Finding the biaxial strain in the (100) plane that gives Cd3HgSe2S2 (Pmm2) a wanted strain normal to the plane

Using Stillinger-Weber in LAMMPS, the strain normal to the plane of Cd3HgSe2S2 (Pmm2) is calculated at several values of the biaxial strain in the (100) plane until it comes to −0.984 %, within 0.100 %. The calculations are limited to -1.5, -0.75, +0.75 and +1.5 %, and no other settings are possible.

Run 1 is at +0.75 %. It gives −0.509 %. The value so far is too high. Since a crystal that is stretched in a plane usually gets thinner across it, the next setting should lie on the side that corrects this, so the next run uses +1.5 %. It gives −0.997 %.

This is within the tolerance, so the search stops here. An interpolation of the runs gives about +1.480 % for exactly −0.984 %.